Among 13 crystals that contain indium, a crystal with a volume per atom of 9.341 Å³, within 0.700 Å³, is sought. Candidates are calculated one after another with PBEsol, using VASP.

The following table lists the candidates with their previously known mean atomic mass.

| candidate | structure | mean atomic mass (u) |
|---|---|---|
| GaIn2B3N6 | Cm | 35 |
| Ti4Al3In | Cmmm | 48 |
| ScAlIn2As4 | P3m1 | 75 |
| Al3InAsP3 | R3m | 45 |
| AlGa2InSb4 | Amm2 | 96 |
| V2InTlO6 | R3 | 52 |
| InCuO2 | P-6m2 | 53 |
| AlInO3 | R-3 | 38 |
| ZrInCu2 | Heusler | 83 |
| LaInGe | P6_3/mmc | 109 |
| Al2InN3 | Immm | 35 |
| LuYIn2O6 | Imm2 | 59 |
| Nb12Al3In | Pmmm | 82 |

In earlier results for crystals that contain indium, the volumes per atom and mean atomic masses mostly rise together: a higher mean atomic mass goes with a larger volume per atom. The search draws on this. The search starts with ScAlIn2As4, for which the calculation gives 26.797 Å³. This is above the target, so a crystal with a lower mean atomic mass is taken next. The choice is GaIn2B3N6, whose mean atomic mass is 35 u, and it gives 9.506 Å³. The crystal thus meets the target of 9.341 Å³, and the search concludes.